Which of these 13 films with (11-20) faces has an ionisation energy of 5.792 eV, to within 0.070 eV? We work through them one at a time with LDA in GPAW. Earlier calculations give the band gap for each candidate, as listed below.

| candidate | crystal structure | film | band gap (eV) |
|---|---|---|---|
| Zn2SeS(11-20) | P3m1 | 7.7 Å | 2.33 |
| GaInSb2(11-20) | P3m1 | 4.4 Å | 1.21 |
| Si3GeSnC3(11-20) | P3m1 | 6.7 Å | 0.37 |
| ZnCdPF(11-20) | P-6m2 | 6.1 Å | 0.95 |
| CaZrO3(11-20) | P3m1 | 3.5 Å | 3.65 |
| Zn2CdSe3(11-20) | P3m1 | 4.0 Å | 2.12 |
| MgZnSe2(11-20) | R3m | 4.0 Å | 2.66 |
| SrHfN2(11-20) | R-3m | 8.2 Å | 0.39 |
| Pb3TeSeS(11-20) | P3m1 | 4.3 Å | 1.41 |
| NaCNO(11-20) | R3m | 6.9 Å | 4.56 |
| AlInO3(11-20) | R3c | 7.7 Å | 1.84 |
| InAs(11-20) | wurtzite | 8.5 Å | 1.06 |
| CdHgSeS(11-20) | R3m | 4.2 Å | 1.49 |

Earlier results tell us that for films with (11-20) faces, the ionisation energy is mostly higher when the band gap is larger. That guides the choice here.

For Si3GeSnC3(11-20), the first candidate, the ionisation energy is 4.795 eV.

That is too low, so next we take a crystal with a larger band gap: Pb3TeSeS(11-20), whose band gap is 1.41 eV. It gives 4.980 eV.

Below target, so we go to Zn2SeS(11-20), whose band gap is larger at 2.33 eV. Result: 6.112 eV.

From the two latest results, a straight line gives a band gap of roughly 2.07 eV. Among those left, Zn2CdSe3(11-20) is nearest with 2.12 eV, and its result is 5.924 eV.

Above target, so we go to AlInO3(11-20), whose band gap is smaller at 1.84 eV. Result: 6.865 eV.

The value for AlInO3(11-20) moved the wrong way, which shows that the band gap is not the whole story. We keep going. To bring the value down we choose a smaller band gap: CdHgSeS(11-20) has 1.49 eV and gives 5.745 eV.

This is close enough to the target of 5.792 eV, and the search ends with this crystal after six runs.